## Finding the strain along [111] under uniaxial stress that gives BP (zinc blende) a target longitudinal speed of sound

Which strain along [111] under uniaxial stress gives BP (zinc blende) a longitudinal speed of sound of 11.417 km/s, to within 0.009 km/s? Runs with PBEsol in Quantum ESPRESSO 7.5 settle the question. For this task, you pick your runs from -3, -2, -1 and 0 % and from nothing else.

Run one uses 0 % and returns 11.358 km/s. The first value is too low, and the setting behind it already lies at the edge of the range. The remaining candidates all lie on one side, and -1 % comes next. It yields 11.423 km/s. With this result the search is complete.